## Target volume per atom of CaF2 (Pnma): determination of the strain along [010] under uniaxial stress

Target: a volume per atom of 12.033 Å³ for CaF2 (Pnma), within 0.009 Å³, set by strain along [010] under uniaxial stress. Runs use PBEsol in GPAW 26.7.0. The choice of setting is restricted to -3, -2, -1 and 0 %.

The first run, at 0 %, gives 12.213 Å³. So far the value is too high, and stretching a crystal usually gives it more volume. This points to -1 %, which gives 12.151 Å³. A linear estimate from the last two runs puts the target near -2.9 %. The closest setting available is -3 %, which gives 12.028 Å³. This meets the target within the tolerance, and no further runs are needed.

The table lists every run above in the order in which it was made.

| strain (%) | volume per atom (Å³) |
|---|---|
| 0 | 12.213 |
| -1 | 12.151 |
| -3 | 12.028 |